Target for this search: a lattice parameter a of 3.2001 Å for WMoS4 (single layer), within 0.0060 Å, set by choosing the share of S replaced by Se. The runs are done with PET-MAD-S 1.6 in UPET. Runs are possible only at the following settings: 0, 12.5, 62.5, 75 and 100 %.

The search begins at 100 %, which gives 3.3292 Å. Starting from an end setting gave a result that is too high. The search therefore proceeds in the one direction left open, to 75 %, where the result is 3.2942 Å. The linear estimate through the last two points is about 8 %. At 12.5 %, the nearest setting available, the result is 3.2108 Å. Next, 0 % is chosen as the setting nearest to 4 %, where a straight line through the last two runs meets the target. It gives 3.1966 Å. That is close enough to 3.2001 Å, and the search stops after four runs.